Locating a prescribed shear modulus within crystals of space group Fm-3m

The aim is to find, among 14 crystals of space group Fm-3m, one with a shear modulus of 35.00 GPa, within 3.00 GPa. Candidates are calculated one after the other with MACE-MPA-0+D3(BJ) in MACE. Earlier calculations give the formation energy of each candidate:

| candidate | formation energy (eV/atom) |
|---|---|
| Ba2BiSbO6 | -2.2933 |
| Sr2ZrPbO6 | -2.6538 |
| TiSnPb2O6 | -2.0579 |
| RbLiTa2O6 | -2.7616 |
| ZrTiPb2O6 | -2.5487 |
| Ba2TaBiO6 | -2.7565 |
| SrMgTi2O6 | -3.0427 |
| Sr2TiPbO6 | -2.6137 |
| LiLaSn2O6 | -2.2181 |
| BaSrHf2O6 | -3.6147 |
| BaCaTi2O6 | -3.2997 |
| CsLiTa2O6 | -2.6518 |
| SrTi2SnO6 | -2.9136 |
| Sr2HfPbO6 | -2.7402 |

Among crystals of space group Fm-3m, a higher formation energy has mostly gone with a lower shear modulus in earlier results. The search uses this as a guide. Run 1: Ba2BiSbO6, with a shear modulus of 58.82 GPa. The value is too high. The candidate TiSnPb2O6 has a higher formation energy, -2.0579 eV/atom, and its result is 33.93 GPa. With this result inside the tolerance, the crystal is identified and the search is complete after two runs.